For Ni (fcc), we want a density of 9.143 g/cm³ (within 0.004 g/cm³) and ask which strain along [110] under uniaxial stress gives it. Calculations with PET-OMat-S in UPET 0.3.1 were used to find out. Our choice was restricted to the settings we could actually run, which were -2.25, -1.5, -0.75 and 0 %.

We started at 0 % and got 9.054 g/cm³. Since stretching a crystal usually lowers its density and our value was too low, it made sense to try -1.5 % next. That run gave 9.112 g/cm³. The linear estimate from the last two runs is about -2.30 %. We used -2.25 %, the nearest available setting, which gives 9.143 g/cm³. This is close enough to 9.143 g/cm³, and we are done after three runs.